## On the biaxial strain in the (0001) plane required for a given volume per atom of Ge2SnSe3 (P-3m1)

The task is to find the biaxial strain in the (0001) plane at which the volume per atom of Ge2SnSe3 (P-3m1) reaches 23.16 Å³, within 0.04 Å³. This is answered by calculations with AM05 in VASP 6.6.1. Calculations can be carried out only at the following settings: 0, +1, +2 and +3 %.

Starting at +3 %, the calculation gives 23.89 Å³. The result so far is too high, and since stretching a crystal usually gives it more volume, the setting +1 % is the appropriate next step. It gives 23.39 Å³. Taking the last two runs and assuming a straight line, the target is expected near +0.1 %. The nearest possible setting is 0 %, and it gives 23.14 Å³. This result is acceptable within the tolerance, which ends the search.